Which of 12 crystals of four elements has a minimum direct gap of 4.543 eV, within 0.200 eV? The minimum direct gap is calculated with B3LYP in VASP, one candidate at a time. All crystal structures had been relaxed with PBEsol before these calculations.

The table gives the known mean atomic mass of every candidate.

\begin{tabular}{lrr}
\hline
candidate & structure & mean atomic mass (u) \\
\hline
AlGaIn2N4 & R3m & 48 \\
CdHg2Te2Se & P3m1 & 141 \\
NaIn3Sb2Te2 & P-4m2 & 108 \\
RbLiBrCl & R3m & 52 \\
Ba2ZrSnO6 & P4/mmm & 58 \\
La2ScGaO6 & Fm-3m & 49 \\
Ag2HIO & Pnma & 72 \\
Li2HIO & Pnma & 32 \\
La2MgGeO6 & P4/mmm & 47 \\
NbPb2BiO6 & Pmm2 & 81 \\
GeSnTeSe & R3m & 99 \\
Ba3HfSn2O9 & Cmmm & 65 \\
\hline
\end{tabular}

Among crystals of four elements, a higher mean atomic mass has mostly gone with a smaller minimum direct gap in earlier results, and the search uses this.

First run: Li2HIO, giving 6.000 eV.

The result is above the target. We move to a higher mean atomic mass and take RbLiBrCl (52 u), which gives 5.986 eV.

Since that is too high, Ag2HIO, with a higher mean atomic mass of 72 u, is next. Result: 3.119 eV.

Linear estimate: mean atomic mass ≈ 62 u. Closest remaining candidate: Ba3HfSn2O9, at 65 u. Result: 4.435 eV.

That is the crystal sought. Search complete after four runs.